# A target electron affinity among films that contain fluorine

This brief searches 11 films that contain fluorine for an electron affinity of 1.245 eV within 0.200 eV. Candidates are calculated one by one with LDA in SIESTA 5.4.2. Before the calculations, the structures were relaxed using PBEsol.

Earlier calculations supply the band gap for the candidates, tabulated here.

| candidate | crystal structure | film | band gap (eV) |
|---|---|---|---|
| KF(001) | rock salt | 15.9 Å | 5.803 |
| MgCdF4(100) | Cmmm | 7.0 Å | 3.662 |
| Ge3F(111) | – | 10 Å, H-capped, F at the surface | 0.188 |
| CsKSiF6(110) | F-43m | 6.1 Å | 7.110 |
| InF3(11-20) | R-3c | 8.1 Å | 2.780 |
| CaF2(010) | Pnma | 3.6 Å | 8.033 |
| CsHF2(100) | I4/mcm | 12.2 Å | 6.416 |
| Mg3HF5(110) | – | 10 Å, H at the surface | 3.333 |
| MgF2(110) | – | 10 Å, F at the surface | 5.659 |
| Mg3ClF5(110) | – | 10 Å, Cl at the surface | 2.470 |
| Mg3BrF5(110) | – | 10 Å, Br at the surface | 0.859 |

The choice is guided by earlier results for films that contain fluorine: where the band gap is larger, the electron affinity is mostly smaller.

The search starts with Mg3BrF5(110), which gives 4.120 eV. The last result is too high, so a crystal with a larger band gap comes next: MgCdF4(100), at 3.662 eV. It gives 4.994 eV. The result for MgCdF4(100) moved away from the target, against the rule of thumb, so the band gap is not all that counts. The search continues. As the value is above the target, CaF2(010) is chosen next for its larger band gap of 8.033 eV. It yields 1.306 eV. This crystal is the one sought, and the search ends.